Among 10 crystals that contain yttrium, one with a transverse speed of sound of 1.545 km/s within 0.100 km/s is sought. PBEsol calculations in VASP, one candidate at a time.

Earlier calculations give the volume per atom of each candidate:

\begin{tabular}{lrr}
\hline
candidate & structure & volume per atom (Å³) \\
\hline
Cs2YAgCl6 & P4/mmm & 30.826 \\
K2Y2SO3 & Pm & 18.336 \\
LuY3Pt4Sb4 & P-43m & 22.988 \\
La3YAs4 & Pm-3m & 27.389 \\
YScNi2Bi2 & P-4m2 & 20.686 \\
YRh & CsCl type & 19.334 \\
Cs2NaYBr6 & Fm-3m & 35.368 \\
YSc2N3 & I4/mmm & 12.319 \\
YSc2InN4 & Cmmm & 12.364 \\
YPd2Pb & Heusler & 19.500 \\
\hline
\end{tabular}

For crystals that contain yttrium, earlier results link a larger volume per atom mostly to a lower transverse speed of sound. The choice of candidates follows this.

1. The first candidate, K2Y2SO3, gives 3.066 km/s.
2. Above the target, so a larger volume per atom is tried next. La3YAs4, at 27.389 Å³, gives 2.678 km/s.
3. The value is above the target, so the next candidate has a larger volume per atom. This is Cs2NaYBr6 (35.368 Å³), which gives 1.516 km/s.

Close enough to 1.545 km/s, so this is the crystal sought.